# Tuning the band gap of Cd4SeS3 (Cm) by pressure

For Cd4SeS3 (Cm), the band gap should reach 1.12 eV, give or take 0.01 eV. The setting varied is the pressure, and each run uses PBE+D3(BJ) in GPAW 26.7.0. Runs are available only at the following settings: 0, 2, 4 and 6 GPa.

The search starts at 0 GPa, which gives 0.96 eV.

A first run at the edge of the range gave too low a value. There is nothing further out to try, so the search moves inward to 2 GPa, which yields 1.03 eV.

Drawing a straight line through the last two results puts the target near 4.6 GPa. The closest setting on offer is 4 GPa, and it gives 1.09 eV.

Going the same way a bit further, the run at 6 GPa gives 1.14 eV.

Between 4 GPa and 6 GPa there is no available setting, and neither of them comes within the tolerance of the target. The target, 1.12 eV, still lies between their two results. The closer of the pair is 6 GPa, at 1.14 eV, and a straight-line estimate places the target at about 5.2 GPa.